### Setting the transverse strain of K3Au3Sb2 (R-3m) by adjusting the strain along [0001] under uniaxial stress

At what strain along [0001] under uniaxial stress does K3Au3Sb2 (R-3m) reach a transverse strain of 0.276 %, to within 0.060 %? Calculations with PET-OMat-S in UPET answer this. The runs are restricted to -1.5, -0.75, +0.75 and +1.5 %. No other settings can be used.

At +1.5 %, the first value obtained is −0.528 %.

So far the result is too low, and we know that a crystal that is stretched in one direction usually shrinks across it. That points to +0.75 % as the next setting. It gives −0.280 %.

A straight line through the last two runs reaches the target at about −0.93 %. The nearest available setting is −0.75 %, which gives 0.312 %.

This meets the target of 0.276 % within the tolerance, so no further runs are needed.

All of the runs above are collected in the following table, in the order in which they were made.

```
strain (%)  transverse strain (%)
1.5                        −0.528
0.75                       −0.280
−0.75                       0.312
```